Using SIESTA with LDA, the workflow calculates the volume per atom of 8 crystals of space group R3m one by one until it finds a value of 20.2 Å³, within 0.6 Å³.

Each candidate's mean atomic mass is already known and serves as a guide. The values are listed below.

| candidate | mean atomic mass (u) |
|---|---|
| BaSrTi2O6 | 41.7 |
| CuScO2 | 35.1 |
| Ge2Sn5C3 | 77.5 |
| MgSnCS | 46.8 |
| NiAsO3 | 36.3 |
| Sb4Te3S3 | 96.6 |
| AlAuTeS | 95.9 |
| ZnAl3GaCdO8 | 32.6 |

Since, among crystals of space group R3m, the volume per atom has mostly been larger where the mean atomic mass is higher, the workflow takes this into account when choosing the next candidate.

Beginning with ZnAl3GaCdO8, the workflow obtains a volume per atom of 10.0 Å³. With the last result too low, AlAuTeS is chosen next for its higher mean atomic mass of 95.9 u. Its calculation gives 24.5 Å³. A straight line through the last two results puts the target at a mean atomic mass of about 77.1 u. Of the remaining candidates, Ge2Sn5C3 comes closest with 77.5 u, and it gives 20.1 Å³. This crystal is therefore the one the search was looking for, and the search ends after three runs.